Our goal was a maximum zone-centre phonon frequency without LO shift of 576 cm⁻¹, within 8 cm⁻¹, for KTaO3 (cubic perovskite). The question was which biaxial strain in the (001) plane gave this, and we found out by calculation with PBEsol in VASP 6.6.1. We could only run calculations at -3.6, -2.4, -1.2 and 0 %, so we limited the search to these settings.

We started at 0 % and got 533 cm⁻¹. We had started at one end of the range, and the result there was already too low. Because no setting lay further out on that side, the search could only continue in the other direction. The next run used −2.4 % and returned 630 cm⁻¹. From the last two points, a straight line gave about −1.1 % for the target. The nearest available setting was −1.2 %. It gave 578 cm⁻¹. That was close enough, and the search ended here.